Among 8 crystals of the NiAs type, we look for one with a lattice parameter a of 3.559 Å within 0.050 Å. The lattice parameter a is calculated for one candidate at a time with PBE in the unnamed code. The table gives the known mean atomic mass for every candidate.

```
candidate  mean atomic mass (u)
MnS                        43.5
MnO                        35.5
AlCu                       45.3
MnSe                       67.0
FeO                        35.9
AlSn                       72.8
InBi                      161.9
PtSn                      156.9
```

Earlier results are available for crystals of the NiAs type. They show that the lattice parameter a mostly rises with the mean atomic mass, so a higher mean atomic mass points to a larger lattice parameter a. This guides the selection.

The first candidate is AlSn, with a lattice parameter a of 4.486 Å. Since the value is too high, MnO is taken next for its lower mean atomic mass of 35.5 u. The result is 3.077 Å. From a straight line through the last two results, the target lies at a mean atomic mass of about 48.3 u. The next candidate is AlCu, with 45.3 u. Its result is 3.858 Å. A linear estimate from the last two results places the target near a mean atomic mass of 41.5 u. The closest remaining candidate is MnS, at 43.5 u, which gives 3.544 Å. This crystal meets the target within the tolerance. The search is complete.